The volume per atom of AlP (zinc blende) as a function of biaxial strain in the (111) plane

We look for the biaxial strain in the (111) plane that brings the volume per atom of AlP (zinc blende) to 20.92 Å³, to within 0.05 Å³, calculating with PBE in ABINIT. The settings available for the runs were -1.6, -0.8, 0, +0.8 and +1.6 %, and no others.

The search begins at +1.6 %, with a result of 21.41 Å³. The value so far is too high. Since stretching a crystal usually gives it more volume, the next setting should lie on the side that corrects this, so we try 0 %, which gives 20.91 Å³. The result is within the tolerance, so the search is complete after two runs in total.